A search among crystals that contain antimony for a given maximum zone-centre phonon frequency without LO shift

It is asked which of 14 crystals that contain antimony has a maximum zone-centre phonon frequency without LO shift of 215 cm⁻¹, within 10 cm⁻¹. The maximum zone-centre phonon frequency without LO shift is calculated with PET-OMAD-S in UPET for one candidate at a time. Values of the mean nearest-neighbour distance are available from earlier calculations for all candidates and are summarised in the following table.

```
candidate     structure  mean nearest-neighbour distance (Å)
Al3GaSb4          I-42m                               2.6548
Ga3In2Sb3N8          Pm                               2.0042
Pt6GeSb            I4mm                               2.7207
Ga3InSb4           Pmm2                               2.6672
AlIn2Sb2As        I-4m2                               2.6647
KSnSb            P6_3mc                               3.0973
Al4Ga2Sb3As3         Cm                               2.5065
Ga2InSb3           P3m1                               2.6738
Al2In2SbAs3        Amm2                               2.5427
In7Au4Sb           Amm2                               2.8239
Zn3SbN            Pm-3m                               2.2829
AlGa2SbP2          P3m1                               2.3968
Na3SbS3             R3c                               2.6204
Al2In3Sb3N2        Imm2                               2.4005
```

Earlier results for crystals that contain antimony show that those with a larger mean nearest-neighbour distance mostly have a lower maximum zone-centre phonon frequency without LO shift. This is used to guide the choice of candidates.

1. The calculation is first performed for AlIn2Sb2As, yielding a maximum zone-centre phonon frequency without LO shift of 315 cm⁻¹.
2. To lower the result, a crystal with a larger mean nearest-neighbour distance is required, and In7Au4Sb, with 2.8239 Å, is selected. It gives 147 cm⁻¹.
3. A straight line through the last two results places the target at a mean nearest-neighbour distance of about 2.7595 Å. Of the candidates left, Pt6GeSb comes nearest, with 2.7207 Å, and it gives 180 cm⁻¹.
4. The value is too low. The next candidate is therefore Ga3InSb4, whose mean nearest-neighbour distance is smaller, at 2.6672 Å, and for which 212 cm⁻¹ is obtained.

The result lies within the tolerance of the target, so this is the crystal that was looked for, and the search is concluded after four runs.